This search covers 12 crystals that contain lead. The target is an elastic constant C44 of 10.12 GPa, within 2.00 GPa, calculated with MACE-MPA-0 in MACE for one candidate at a time.

Values of formation energy from prior calculations are available for all candidates:

```json
[
  {"candidate": "LaPb3 (Cu3Au type)", "formation energy (eV/atom)": -0.45},
  {"candidate": "SrZr2PbO6 (Fm-3m)", "formation energy (eV/atom)": -2.95},
  {"candidate": "MgPb6Se7 (R-3m)", "formation energy (eV/atom)": -0.65},
  {"candidate": "LiGaPb2O6 (P-31m)", "formation energy (eV/atom)": -1.26},
  {"candidate": "La2TiPbO6 (R-3)", "formation energy (eV/atom)": -2.96},
  {"candidate": "HfNbPb2O6 (P4/mmm)", "formation energy (eV/atom)": -2.39},
  {"candidate": "Fe2PtPb (F-43m)", "formation energy (eV/atom)": 0.29},
  {"candidate": "Nb4ZnPbC2 (P-6m2)", "formation energy (eV/atom)": -0.34},
  {"candidate": "Ge3Pb (P-6m2)", "formation energy (eV/atom)": 0.16},
  {"candidate": "MnCo3Si3Pb (R3)", "formation energy (eV/atom)": -0.11},
  {"candidate": "SrMnPb2 (I4/mmm)", "formation energy (eV/atom)": -0.02},
  {"candidate": "CoPb2TeSe2 (P3m1)", "formation energy (eV/atom)": -0.25}
]
```

Previous calculations on crystals that contain lead show a tendency for the elastic constant C44 to be lower when the formation energy is higher, and this informs the selection.

The search begins with La2TiPbO6. Its elastic constant C44 is calculated as 30.27 GPa. The value lies above the target. The next candidate has a higher formation energy: LiGaPb2O6, at −1.26 eV/atom, which gives 44.90 GPa. With LiGaPb2O6, the value moved the wrong way, despite the guide. The formation energy does not account for everything, and further candidates are calculated. As the value is above the target, Fe2PtPb is tried next, having a higher formation energy (0.29 eV/atom). It yields 6.94 GPa. By a linear estimate from the last two results, the target corresponds to a formation energy of about 0.16 eV/atom. The nearest remaining candidate is Ge3Pb, at 0.16 eV/atom. It gives 11.24 GPa. With the target at 10.12 GPa, this result is close enough, and the search concludes with this crystal.